## Finding a crystal with a chosen maximum atomic spin moment among crystals of space group Fmm2

Which of 10 crystals of space group Fmm2 has a maximum atomic spin moment of 2.82 μB, within 0.20 μB? To find out, we calculate the maximum atomic spin moment of one candidate after another with PBEsol in the unnamed code.

For each candidate, the volume per atom is already known from previous calculations. The values are:

| candidate | volume per atom (Å³) |
|---|---|
| LuVCd | 20.4 |
| GaFe2AgTe4 | 27.6 |
| Fe2CoNiB2 | 8.5 |
| FeCu2SnS4 | 19.0 |
| La3Eu3Ga2O10 | 14.1 |
| LuVIn | 20.6 |
| MnFe2NiB2 | 8.7 |
| La3Gd3Ga2O10 | 14.6 |
| MnFeCo2B2 | 8.5 |
| Fe4Co6NiPt | 11.2 |

Among crystals of space group Fmm2, a larger volume per atom has mostly gone together with a larger maximum atomic spin moment in earlier results. The search uses this as a guide.

A first calculation, for LuVCd, yields 2.37 μB.

This is too low, so a crystal with a larger volume per atom is next: LuVIn, whose volume per atom is 20.6 Å³. It gives 2.08 μB.

This does not follow the rule of thumb: LuVIn takes the result away from the target. Other factors besides the volume per atom play a part, and the search goes on. To bring the value up, we go to a larger volume per atom. The candidate GaFe2AgTe4, at 27.6 Å³, gives 2.93 μB.

It matches the target of 2.82 μB within the tolerance, and the search stops after three runs.